For Mg2ZnCdO4 (P3m1), which pressure brings the maximum zone-centre phonon frequency without LO shift to 656 cm⁻¹, give or take 2 cm⁻¹? We find out by running LDA in VASP. Only the settings 0, 1.5, 3 and 6 GPa can actually be computed here.

Starting at 0 GPa, we obtain 643 cm⁻¹. We started at the edge of the range and landed too low. From here the search can only go one way, so we try 3 GPa. This gives 661 cm⁻¹. From a linear estimate, the target should lie near 2.2 GPa. The closest setting available is 1.5 GPa, giving 652 cm⁻¹. So the search ends without a match. Between 1.5 GPa and 3 GPa the result crosses 656 cm⁻¹, yet both results miss the tolerance. We report 1.5 GPa, which gives 652 cm⁻¹, as the closest. A linear estimate puts the target at about 2.2 GPa.